For Hg4Sn2TeS5 (P3m1), we look for the pressure that brings the mean nearest-neighbour distance to 2.8398 Å, within 0.0010 Å. The runs are done with MACE-MPA-0 in MACE. Runs can only be done at 0, 0.5, 1 and 2 GPa. Nothing in between is available.

Starting at 0.5 GPa, the calculation returns 2.8338 Å. So far the result is too low. It is known that pressure usually brings the atoms closer together. This points to 0 GPa as the next setting, and it gives 2.8402 Å. That is close enough to the target of 2.8398 Å, so the search stops here after two runs.